### Setting the biaxial strain in the (0001) plane for a target density in Si4GeC (P3m1)

Which biaxial strain in the (0001) plane brings the density of Si4GeC (P3m1) to 3.094 g/cm³, give or take 0.010 g/cm³? Runs with PBEsol in GPAW settle it. The available runs cover -2, -1, 0, +1 and +2 % and nothing in between.

The first run, at 0 %, gives 3.199 g/cm³. It is known that stretching a crystal usually lowers its density. With the current value too high, the search moves to +1 % and obtains 3.150 g/cm³. A straight line through the last two runs reaches the target at about +2.1 %. The nearest available setting is +2 %, which gives 3.101 g/cm³. This lies close enough to the target to end the search.